Calculations with LDA in CP2K are made, candidate by candidate, to find which of 12 crystals of the Cu3Au type reaches an elastic constant C44 of 20.1 GPa within 4.0 GPa.

For each candidate, the mean nearest-neighbour distance has been obtained in earlier calculations. The values are as follows.

```
candidate  mean nearest-neighbour distance (Å)
ZnNi3                                    2.464
CaSn3                                    3.285
Ti3Hg                                    2.856
Ni3Ge                                    2.465
YPb3                                     3.344
CaPb3                                    3.376
La3Mg                                    3.560
Ag3Hg                                    2.897
La3Sn                                    3.497
Mn3Ge                                    2.513
CaTl3                                    3.333
YGa3                                     2.947
```

Among crystals of the Cu3Au type, a larger mean nearest-neighbour distance has mostly gone with a lower elastic constant C44 in earlier results. The choice of candidate is guided by this.

The elastic constant C44 of YGa3, taken first, comes out as 45.2 GPa. A larger mean nearest-neighbour distance is sought because the last value is too high. The candidate CaSn3 (3.285 Å) is taken and gives 29.2 GPa. From a straight line through the two most recent points, a mean nearest-neighbour distance of about 3.477 Å is expected to meet the target. Among those left, La3Sn (3.497 Å) is nearest, and its result is 33.7 GPa. A step away from the target is seen for La3Sn, against the rule of thumb. The mean nearest-neighbour distance is thus not all that matters. The search is resumed. With the result too high, La3Mg is calculated next, as its mean nearest-neighbour distance of 3.560 Å is larger. The value obtained is 23.2 GPa. This result is close enough to 20.1 GPa, and the crystal is taken as the one sought. In total, four runs were made.